Which of the crystals of space group P1 has the wanted transverse speed of sound

The target is a transverse speed of sound of 5.14 km/s, with a tolerance of 0.09 km/s. The candidates are 11 crystals of space group P1. The transverse speed of sound comes from PET-OMat-S calculations in UPET, one crystal at a time. Each candidate is listed below with its mean atomic mass, which is already known.

\begin{tabular}{lr}
\hline
candidate & mean atomic mass (u) \\
\hline
Ag4SiGeS6 & 60.4 \\
AlGaBiP & 84.2 \\
MgZn3Si4N8 & 27.8 \\
HfSi4GeN8 & 34.0 \\
Mg3Si2Ge2SnN8 & 31.6 \\
Al2Ga2Se3S3 & 52.7 \\
HfTiV2O8 & 38.0 \\
Zn5CdW2N8 & 57.4 \\
Ga4In2As3P3 & 68.9 \\
Mg3Zn2Cd5Se4S6 & 63.7 \\
Li2AlGaTe2Se2 & 65.5 \\
\hline
\end{tabular}

Earlier data on crystals of space group P1 link the mean atomic mass to the transverse speed of sound. A higher mean atomic mass there mostly means a lower transverse speed of sound. This directs the search.

The search starts with Ga4In2As3P3. The result is 2.76 km/s. This is too low. A crystal with a lower mean atomic mass is next: Mg3Si2Ge2SnN8, with 31.6 u. It gives 4.26 km/s. Too low. MgZn3Si4N8 is chosen next for its lower mean atomic mass of 27.8 u. The result is 5.14 km/s. This crystal is the match. The search took three runs.